We look for a crystal with an effective electron mass of 0.376 mₑ, give or take 0.020 mₑ, among 10 crystals of three elements. The calculations use MS2 in VASP 6.6.1 and are done for one candidate at a time.

We start from known values. The minimum direct gap of each candidate has been calculated before, and the table shows the results.

| candidate | minimum direct gap (eV) |
|---|---|
| CdPbS2 (P-4m2) | 1.569 |
| InBN2 (P-4m2) | 0.861 |
| Mg2GeO4 (spinel) | 3.449 |
| BaTiO3 (cubic perovskite) | 2.272 |
| CdHgS2 (P-4m2) | 0.518 |
| YAlO3 (cubic perovskite) | 3.838 |
| Mg2CdN2 (P-3m1) | 0.978 |
| GaAlP2 (P3m1) | 2.167 |
| LiNbS3 (R3c) | 1.074 |
| AlB2N3 (I-4m2) | 4.022 |

For crystals of three elements, earlier results suggest that the effective electron mass tends to be larger when the minimum direct gap is larger. We let this guide the search. For the first candidate, InBN2, we obtain an effective electron mass of 0.160 mₑ. The value falls short, which points to a crystal with a larger minimum direct gap. For BaTiO3 (minimum direct gap 2.272 eV) the calculation yields 0.618 mₑ. Drawing a straight line through the last two points, we expect the target near a minimum direct gap of 1.526 eV. The closest remaining candidate is CdPbS2, at 1.569 eV, which yields 0.378 mₑ. We have found the crystal we were looking for, which ends the search.